We search 11 crystals of space group P2_1/m for a band gap of 0.562 eV, with a tolerance of 0.100 eV, calculating one candidate at a time with PW91 in GPAW. The geometries come from an earlier relaxation with PBE.

For every candidate, the mean atomic mass is already known and is given in the following table.

| candidate | mean atomic mass (u) |
|---|---|
| ZrTiSe4 | 75.8 |
| NaHO | 13.3 |
| NbMoAs2 | 84.7 |
| ZrTiO4 | 33.8 |
| CoNiSiGe | 54.6 |
| ZrTiS4 | 44.6 |
| NiPtSiGe | 88.6 |
| Ag2CO3 | 46.0 |
| MgSnO2 | 43.8 |
| MgGeO2 | 32.2 |
| GeSn2Te2Se | 107.4 |

For crystals of space group P2_1/m, previous calculations suggest that as the mean atomic mass rises, the band gap tends to fall. We choose the next candidate on that basis. The search begins with NaHO, for which the result is 2.929 eV. Since the value is too high, we try ZrTiSe4, whose mean atomic mass is higher at 75.8 u. The result is 0.341 eV. This is too low, so the next candidate should have a lower mean atomic mass: CoNiSiGe, with 54.6 u. It gives 0.000 eV. Against expectation, the result for CoNiSiGe is further from the target. This shows that the mean atomic mass alone does not determine the outcome. We continue the search. To bring the value up, we pick a crystal with a lower mean atomic mass: MgSnO2, at 43.8 u. This gives 1.993 eV. The last two results, joined by a straight line, point to a mean atomic mass near 51.6 u. We therefore try Ag2CO3 (46.0 u), the nearest remaining candidate, and obtain 0.495 eV. That is within the tolerance, so the search ends here after five runs.